### Locating the share of In replaced by Al at which InN (zinc blende) reaches a set Young's modulus

The aim is to find the share of In replaced by Al at which InN (zinc blende) has a Young's modulus of 166.96 GPa, to within 6.00 GPa. Calculations use PBEsol in GPAW. Only the settings 25, 50, 75 and 100 % can be computed, and the search is restricted to them.

The search begins at 100 %, which gives 295.07 GPa. Run one was made at the edge of the available settings. Its value was too high, which leaves settings on one side only. Setting 50 % comes next and gives 203.55 GPa. Drawing a straight line through the last two points gives about 30 %. The nearest setting we can use, 25 %, yields 170.10 GPa. The result is close enough to 166.96 GPa, and no further runs are needed.